## Finding the strain along the line at right angles to a shortest lattice vector under uniaxial stress at which MoSe2 (single layer) reaches a given minimum direct gap

In this exercise we look for the strain along the line at right angles to a shortest lattice vector under uniaxial stress at which MoSe2 (single layer) has a minimum direct gap of 1.393 eV, within 0.007 eV. The calculations are done with PBE in Quantum ESPRESSO. Runs are available only at -1.2, 0, +1.2 and +2.4 %, and no intermediate settings may be used.

Starting at 0 %, we find 1.456 eV. This is too high, and a single run does not tell us which way to go, so we make a second run at +1.2 %. It gives 1.413 eV.

That moved towards the target without reaching it, so the next run goes on to +2.4 % and yields 1.377 eV. The search therefore ends without a setting that satisfies the tolerance. Between the neighbouring settings +1.2 % and +2.4 % the result passes through the target of 1.393 eV, but neither run lands close enough to it. The best we can offer is +2.4 %, with 1.377 eV. Interpolating linearly between the two results, we would expect to reach the target at about +1.9 %.

The table below lists all the runs described above, in the order in which they were made.

```json
[
  {"strain (%)": 0, "minimum direct gap (eV)": 1.456},
  {"strain (%)": 1.2, "minimum direct gap (eV)": 1.413},
  {"strain (%)": 2.4, "minimum direct gap (eV)": 1.377}
]
```